# Pressure as a means of setting the density of SiS2 (CdI2 type)

This page records a search for the pressure that brings the density of SiS2 (CdI2 type) to 3.201 g/cm³ (tolerance 0.020 g/cm³), using rev-vdW-DF2 as implemented in Quantum ESPRESSO 7.5. Only the following settings can be computed: 0, 2, 4 and 8 GPa.

The search begins at 0 GPa, where the result is 2.800 g/cm³. The result up to this point is too low. Given that pressure raises the density, the setting 4 GPa is taken next, and it gives 3.047 g/cm³. From a linear estimate based on the last two runs, about 6.5 GPa is expected to give the target. The calculation is therefore run at 8 GPa and returns 3.210 g/cm³. The tolerance is satisfied with this run, which concludes the search after three runs.